## Volume per atom of NbW3Se5S3 (Pm) as a function of biaxial strain in the (001) plane

The aim is to establish the biaxial strain in the (001) plane for which the volume per atom of NbW3Se5S3 (Pm) lies within 0.1 Å³ of 19.2 Å³. To this end, runs at several settings were made with PBE+D3(BJ) in VASP. The available settings are restricted to 0, +1.2, +2.4 and +3.6 %, and no intermediate values can be computed.

A first calculation at +3.6 % yields 20.4 Å³. The next run uses +2.4 % and gives 20.0 Å³. This setting was chosen because the value so far was too high, and stretching a crystal usually gives it more volume. Drawing a straight line through the two most recent results, one expects the target at roughly 0.0 %. At 0 %, the nearest setting to this, the value is 19.2 Å³. It agrees with the target of 19.2 Å³ within the tolerance, which concludes the search.